Among 17 crystals that contain arsenic, one with an estimated Vickers hardness of 5.3 GPa, within 0.1 GPa, was sought by calculating candidates in sequence with MACE and MACE-MPA-0. The formation energy of each candidate is known from earlier calculations and is listed in the following table.

```
candidate      structure  formation energy (eV/atom)
Al6As3P2N           P31m                     -0.5764
Al3AsP2             P3m1                     -0.5797
Al3InSbAs3            Cm                     -0.3294
Al2In6SbAs7         Amm2                     -0.2640
AlGa4Sb2As3           Cm                     -0.2746
In6As5N             P31m                     -0.1665
Al2Ga4SbAs5         P3m1                     -0.3474
AlGaIn2As4         P-42m                     -0.3112
Ga6In2SbAsP6          P1                     -0.3253
Al3Ga2AsP4          Imm2                     -0.5213
In8As4P3N            R3m                     -0.1376
In8Sb3As3P2         P3m1                     -0.1673
GaIn5As5N             Cm                     -0.1403
Ga2B2Sb3As            Pm                      0.1734
Al3In2As4N            Cm                     -0.3354
In6Sb2As2PN           P1                     -0.0841
Al2Ga3InAs3N3       P31m                     -0.3696
```

Among crystals that contain arsenic, a higher formation energy has mostly gone with a lower estimated Vickers hardness in earlier results. This guided the choice of candidates. A first calculation for In6Sb2As2PN gave 3.3 GPa. With the result too low, a lower formation energy was called for, and Al2Ga3InAs3N3 (-0.3696 eV/atom) came next, giving 5.4 GPa. This crystal is the one that was sought, and the search ended after two runs.